**Search over biaxial strain in its plane for a target film height of Ta2NiSe5 (single layer)**

A search was made for the biaxial strain in its plane that brought the film height of Ta2NiSe5 (single layer) to 4.042 Å, within 0.020 Å, using calculations with PBE in Quantum ESPRESSO. No settings other than 0, +1.5, +3 and +4.5 % could be used for the runs.

The first run, at 0 %, gave 4.409 Å. Because the opening run sat at an extreme of the range and its result exceeded the target, the search continued from the one side left open. Setting +3 % was tried next and yielded 4.165 Å. From a linear estimate based on the last two runs, the target was expected at about +4.5 %. The next run, at +4.5 %, gave 4.030 Å. The value was within the tolerance, so the search concluded after three runs.